Using LDA in SIESTA, I searched for the strain along [100] under uniaxial stress at which Pt4Si3Ge (Pm) has a mean nearest-neighbour distance of 2.4320 Å, with a tolerance of 0.0007 Å. Because the available runs cover just -2, -1, 0, +1 and +2 %, the question can only be answered to the resolution of these settings.

I started at 0 %, which gives 2.4263 Å. It is known that stretching a crystal usually moves its atoms apart. As the result up to this point was too low, this pointed towards +1 %, which gave 2.4300 Å. A straight line through the last two runs reaches the target at about +1.5 %. The nearest available setting is +2 %, which gives 2.4333 Å. Although 2.4320 Å falls between the results for the adjacent settings +1 % and +2 %, neither result is within the tolerance, so no suitable setting was found. The best available is +2 %, which gives 2.4333 Å. A linear estimate between the two places the target at about +1.6 %.